The task is to find a crystal with a minimum direct gap of 0.747 eV, within 0.100 eV, among 13 crystals that contain germanium. The minimum direct gap of each candidate is computed separately with G0W0@PBE in ABINIT 10.8.3. Structural relaxation was carried out separately, with PBEsol, prior to these calculations.

The mean atomic mass is already known for each candidate:

| candidate | structure | mean atomic mass (u) |
|---|---|---|
| ZrGeO4 | P-4m2 | 38 |
| RbGeI3 | cubic perovskite | 108 |
| CaMgGe | half-Heusler | 46 |
| BaAlGeH | P3m1 | 59 |
| TiGeO4 | P-4m2 | 31 |
| TlGeI2Br | Cm | 122 |
| CsGeI3 | cubic perovskite | 117 |
| Si2Ge | P3m1 | 43 |
| GeO2 | P4_2/mnm | 35 |
| GeO2 | rutile | 35 |
| CsGeBr3 | R3m | 89 |
| SiGe | Cm | 50 |
| RbGeI2Br | Cm | 98 |

In earlier results for crystals that contain germanium, crystals with a higher mean atomic mass mostly have a smaller minimum direct gap. This rule, which applies to crystals that contain germanium, directs the search.

The first candidate is SiGe. Its minimum direct gap comes out as 1.467 eV. This result is too high. A crystal with a higher mean atomic mass is tried next. That is CsGeBr3, with a mean atomic mass of 89 u. It gives 1.219 eV. The value exceeds the target, so the choice moves to a higher mean atomic mass. RbGeI3 (108 u) gives 0.753 eV. The result meets the target of 0.747 eV, so this is the crystal that was looked for.